This search looks among 8 crystals of space group C2/c for one whose band gap is 5.0 eV within 0.2 eV, calculating candidates one by one with PBEsol in Quantum ESPRESSO. For each candidate, the mean nearest-neighbour distance has already been calculated, and these values are collected in the following table.

| candidate | mean nearest-neighbour distance (Å) |
|---|---|
| CaCoSi2O6 | 1.73 |
| Nb2O5 | 1.86 |
| In2O3 | 2.08 |
| CaPb2O5 | 2.11 |
| Li2CO3 | 1.49 |
| Ga2O3 | 1.86 |
| SrSe2C2N2 | 1.57 |
| Al2O3 | 1.79 |

Since earlier results for crystals of space group C2/c show a larger mean nearest-neighbour distance mostly accompanying a smaller band gap, the search among them relied on this tendency.

1. For the first candidate, In2O3, the calculation gives 1.3 eV.
2. With the result too low, the search moves to SrSe2C2N2, whose mean nearest-neighbour distance of 1.57 Å is smaller, and obtains 3.2 eV.
3. Since the result lies below the target, we turn to a crystal with a smaller mean nearest-neighbour distance, namely Li2CO3 (1.49 Å), which yields 5.1 eV.

Since this result lies within the tolerance, the crystal is the one sought, and no further candidates were needed.